The question here is which of 17 point defects in crystals that contain magnesium has a substitution energy of -0.83 eV, within 0.20 eV. I calculated the substitution energy for one candidate at a time with PET-OMat-S in UPET 0.3.1. Earlier calculations provide the following values of the change in volume per atom for the candidates.

| candidate | crystal structure | defect | change in volume (%) |
|---|---|---|---|
| LiMg7 | P-6m2 | Zn-doped, cell of 32 atoms | -1.408 |
| MgCuBi | half-Heusler | Te-doped, cell of 24 atoms | -0.057 |
| RbMgBO3 | P6_3/mmc | Zn-doped, cell of 36 atoms | 6.211 |
| MgMn2Te3 | P-3m1 | Cu-doped, cell of 36 atoms | -1.129 |
| Mg2SiGeO6 | R3 | Au-doped, cell of 40 atoms | 3.166 |
| Mg4ZnCdO6 | P-3m1 | Li-doped, cell of 48 atoms | -0.514 |
| Mg4InSb | R-3m | Ge-doped, cell of 24 atoms | -2.596 |
| MgGePb2N4 | I-4 | Ag-doped, cell of 32 atoms | 0.962 |
| MgZnCd3Te5 | R3m | Cl-doped, cell of 30 atoms | 0.265 |
| MgW | Cmmm | Ag-doped, −1% biaxial strain in the (010) plane, cell of 36 atoms | -0.303 |
| MgSiN2 | Pna2_1 | Mn-doped, cell of 32 atoms | 0.293 |
| MgMn | CsCl type | Zn-doped, cell of 32 atoms | 0.370 |
| Mg2Pd3Si | R-3m | Bi-doped, cell of 24 atoms | 5.170 |
| MgMnTeSe | Cm | Bi-doped, cell of 32 atoms | 2.703 |
| Li3Mg3Ag2 | Amm2 | Cd-doped, cell of 32 atoms | 0.339 |
| MgSe | zinc blende | Sn-doped, cell of 54 atoms | 1.392 |
| MgHgS2 | R3m | As-doped, cell of 28 atoms | 1.314 |

Earlier results for point defects in crystals that contain magnesium show that those with a larger change in volume per atom mostly have a higher substitution energy, and I used this to guide the choice.

A first calculation for Cl-doped MgZnCd3Te5 gave -0.55 eV. The value was too high. Te-doped MgCuBi has a smaller change in volume per atom (-0.057 %) and gave -0.42 eV. With Te-doped MgCuBi, the value moved away from the target instead of toward it, so the change in volume per atom cannot be the only factor. As the result was above the target, the next candidate needed a smaller change in volume per atom. Li-doped Mg4ZnCdO6, with -0.514 %, gave -0.67 eV. That places the crystal within the tolerance, and the search among the candidates ended there.